### Finding a suitable band gap among crystals that contain silicon

Among 9 crystals that contain silicon, the aim was to find one with a band gap of 3.161 eV, within 0.100 eV. Each candidate was calculated separately with PBE in SIESTA 5.4.2. The crystal structures used here had been relaxed beforehand with PBEsol. For all candidates, the mean atomic mass was already available, as shown in the table.

```json
[
  {"candidate": "Si4Ge (R3m)", "mean atomic mass (u)": 37},
  {"candidate": "SiGeO4 (I-4m2)", "mean atomic mass (u)": 27},
  {"candidate": "CoPdSi2 (P4mm)", "mean atomic mass (u)": 55},
  {"candidate": "Ta3NbSi4 (Pmm2)", "mean atomic mass (u)": 94},
  {"candidate": "TiNbSi2Ge2 (C2)", "mean atomic mass (u)": 57},
  {"candidate": "HfSi2N4 (P2_1/m)", "mean atomic mass (u)": 42},
  {"candidate": "Co3RuSi4 (R3)", "mean atomic mass (u)": 49},
  {"candidate": "Si3SnO8 (C2/m)", "mean atomic mass (u)": 28},
  {"candidate": "HfSiSn2O8 (Pmmm)", "mean atomic mass (u)": 48}
]
```

Among crystals that contain silicon, a higher mean atomic mass had mostly come with a smaller band gap in earlier results, so this trend was followed when picking candidates. First, Ta3NbSi4 was calculated, giving a band gap of 0.000 eV. To bring the value up, a candidate with a lower mean atomic mass was needed. The choice was Co3RuSi4, at 49 u, and its result was 0.000 eV. This was too low, so a crystal with a lower mean atomic mass was chosen next: Si3SnO8, whose mean atomic mass was 28 u. It gave 3.213 eV. This matched the target of 3.161 eV, and the search was stopped.